Target: a minimum direct gap of 3.01 eV, within 0.08 eV. The candidates are 11 crystals that contain zinc. Their minimum direct gap is calculated one by one with HSE06 in VASP. The geometries were not relaxed in these runs. They had been relaxed with PBE before.

The mean atomic mass of every candidate is already known. It is listed below.

```
candidate,structure,mean atomic mass (u)
Ba2ZnSO6,Fm-3m,46.81
ZnIn2Se4,I-4,87.27
ZnSnSb2,I-42d,106.90
ZnHgSiS4,I-4,60.33
MgZn2CdO4,Amm2,41.43
Zn2TeSe,P-4m2,84.33
MgZn3Cd2O6,P3m1,45.10
SrZn2As2,P-3m1,73.64
Sr2ZnWO6,P2_1/c,52.05
Zn2TeS,P-4m2,72.60
ZnHg2S3,P3m1,93.79
```

The candidates are crystals that contain zinc. For such crystals that contain zinc, earlier results link a higher mean atomic mass with a smaller minimum direct gap in most cases. The choice relies on this link.

1. Zn2TeS is calculated first. Its minimum direct gap is 1.84 eV.
2. This lies below the target. The search moves to a lower mean atomic mass. The candidate is Sr2ZnWO6 (52.05 u), and it gives 4.71 eV.
3. The last two results suggest, on a straight line, a mean atomic mass of about 64.22 u. The nearest candidate still open is ZnHgSiS4 (60.33 u). Its result is 3.05 eV.

The match is found. The search ends here, after three runs.